## Finding the share of Sn replaced by Ge at which SrCaSn (Pnma) has a desired lattice parameter b

The aim was to find the share of Sn replaced by Ge at which SrCaSn (Pnma) attained a lattice parameter b of 4.97 Å within 0.01 Å. Calculations were performed with PET-OMat-S in UPET. Only the settings 0, 25, 50, 75 and 100 % were available for the calculations.

A first calculation was performed at 75 % and yielded 5.04 Å. With the value above the target and only one run available, the direction was unknown. A second run at 100 % gave 4.98 Å. The result was accordingly accepted as matching the target of 4.97 Å, and the search was stopped.